We seek the strain along [111] under uniaxial stress at which W (bcc) has a volume per atom of 15.636 Å³, to within 0.008 Å³. The volume per atom is calculated with PBEsol using Quantum ESPRESSO. Consider only -2.25, -1.5, -0.75 and 0 %, since runs at any other setting are not possible here.

The run at 0 % returns 15.687 Å³. With the value too high, the next setting is chosen on the side indicated by the fact that stretching a crystal usually gives it more volume. This is −0.75 %, and the result is 15.636 Å³. The result is within the tolerance of the target value, so no further run is needed. The search took two runs.